### Choice of share of Ag replaced by Li for a target entropy at 298 K in AgBr (rock salt)

This entry determines, by PBEsol calculations in Quantum ESPRESSO 7.5, the share of Ag replaced by Li at which AgBr (rock salt) attains an entropy at 298 K of 42 J/(K·mol of atoms) within 1 J/(K·mol of atoms). Calculations can be done at 0, 25, 75 and 100 % and at no other settings.

Beginning with 100 %, I get 36 J/(K·mol of atoms). The first run used a setting at one end of the available range, and its result was too low. Only the settings on one side of it are left, so I run 25 % next. It gives 49 J/(K·mol of atoms). From the last two runs, a straight line points to about 65 %. At 75 %, the nearest available setting, the result is 42 J/(K·mol of atoms). This meets the target of 42 J/(K·mol of atoms) within the tolerance, so no further run is needed.